At what strain along [111] under uniaxial stress does the mean nearest-neighbour distance of Co3Au (Cu3Au type) come to 2.5905 Å, within 0.0020 Å? The runs below, done with EAM in LAMMPS, answer this. Keep in mind that we can run it at 0, +1.5, +3 and +4.5 %, and at no other setting.

At 0 %, the first calculation gave 2.6129 Å. Next comes +1.5 %, with a result of 2.6017 Å. The reason for this choice is that the first run, at an end of the available settings, gave a value that was too high, which leaves only one side open. Going by a straight line through the last two points, the target should be reached near +3.0 %. The nearest available setting, +3 %, gave 2.5915 Å. That meets the target within the tolerance, so there was no need to go further. In all, the search used three runs.